Finding the biaxial strain in the (0001) plane that gives Si7Ge4SnC4 (P3m1) a chosen strain normal to the plane

GFN1-xTB calculations in tblite are used to find the biaxial strain in the (0001) plane at which the strain normal to the plane of Si7Ge4SnC4 (P3m1) equals −0.9 % to within 0.1 %. Runs are available at -1.6, -0.8, +0.8 and +1.6 % and at no other settings.

Starting at −1.6 %, we get a result of 1.0 %. The value obtained so far is too high. Since a crystal that is stretched in a plane usually gets thinner across it, the next run uses −0.8 %, which gives 0.5 %.

A straight line through the last two runs reaches the target at about +1.44 %. The nearest available setting is +1.6 %, which gives −0.9 %. The result is close enough to the target of −0.9 %, and no further runs are needed.